**Tuning the maximum zone-centre phonon frequency without LO shift of Al2InP3 (Pmm2) by biaxial strain in the (010) plane**

The question addressed here is what biaxial strain in the (010) plane gives Al2InP3 (Pmm2) a maximum zone-centre phonon frequency without LO shift of 439.47 cm⁻¹, allowing a deviation of 0.90 cm⁻¹. It is answered by calculations with PBE in VASP 6.6.1. The setting may take the values -3.6, -2.4, -1.2 and 0 % and no others.

The search begins at -2.4 %, where the result is 446.09 cm⁻¹. This is above the target. Since a single run does not show which direction to take, a second run is made at 0 %, giving 433.49 cm⁻¹. From a linear estimate based on the last two runs, about -1.1 % is expected to give the target. The calculation is therefore run at -1.2 % and returns 439.87 cm⁻¹. This agrees with the target of 439.47 cm⁻¹ within the tolerance, and the search ends after three runs.

For reference, the runs are summarised below in the order of their execution.

| strain (%) | max. phonon at Γ, no LO shift (cm⁻¹) |
|---|---|
| -2.4 | 446.09 |
| 0 | 433.49 |
| -1.2 | 439.87 |